Finding the biaxial strain in the (0001) plane that gives GaIn3Se2S2 (P3m1) a chosen mean nearest-neighbour distance

Our goal: tune the biaxial strain in the (0001) plane until the mean nearest-neighbour distance of GaIn3Se2S2 (P3m1) comes to 2.5498 Å, to within 0.0020 Å. Each run is an LDA calculation done in SIESTA 5.4.2. Keep in mind that runs are possible only at -1.5, 0, +1.5 and +3 %, and at no other setting.

First we try 0 %. The result is 2.5380 Å. The value so far is too low. We know that stretching a crystal usually moves its atoms apart, so the next setting should be on the side this points to. That is +1.5 %, and it gives 2.5505 Å. That is within the tolerance, and the search stops after two runs.